**Finding a crystal with a given minimum direct gap among crystals that contain oxygen**

We seek, among 13 crystals that contain oxygen, a crystal with a minimum direct gap of 3.968 eV. A deviation of 0.200 eV is accepted. Each candidate is calculated separately with HSE06@PBE, using GPAW. Before these calculations, all structures were relaxed with PBEsol. We already know the mean atomic mass of all candidates. It is listed below.

| candidate | structure | mean atomic mass (u) |
|---|---|---|
| KTa2AgO6 | R32 | 60 |
| Rb2TeO3 | C2/m | 58 |
| HgPtO2 | P2_1/c | 107 |
| PbGeO3 | C2/m | 66 |
| LiNbSO2 | Cc | 33 |
| BaZrSi2O7 | Imma | 36 |
| Al3GaO6 | Pm | 25 |
| ZrSi3O8 | Fmm2 | 25 |
| Sn2Pb4P2O13 | Imm2 | 64 |
| InOF | Fddd | 50 |
| CaZr2PbO6 | R3m | 53 |
| HfSiO4 | P2_1/c | 45 |
| KNaSeO4 | P-3m1 | 29 |

Earlier results for crystals that contain oxygen show a pattern. Those with a higher mean atomic mass mostly have a smaller minimum direct gap. This guides the choice of candidates.

1. A first calculation, for Al3GaO6, gives a minimum direct gap of 5.101 eV.
2. The value is too high. A higher mean atomic mass is called for, so HfSiO4 comes next (45 u). The result is 5.034 eV.
3. This is too high. The next candidate should have a higher mean atomic mass. We take KTa2AgO6, with a mean atomic mass of 60 u. It gives 4.030 eV.

The result matches the target of 3.968 eV. This crystal is the one sought.